Search over strain along [110] under uniaxial stress for a chosen transverse strain of LaH3 (Fm-3m)

The transverse strain of LaH3 (Fm-3m) was to be brought to −0.392 %, within 0.040 %, by choosing the strain along [110] under uniaxial stress. Each run used PBE in GPAW. Runs were possible only at -1, -0.5, +0.5 and +1 %.

At +0.5 %, the first run gave −0.192 %. The value so far was too high. Since a crystal that is stretched in one direction usually shrinks across it, the next run used +1 %, which gave −0.364 %. This was close enough to −0.392 % to end the search. In total it took two runs.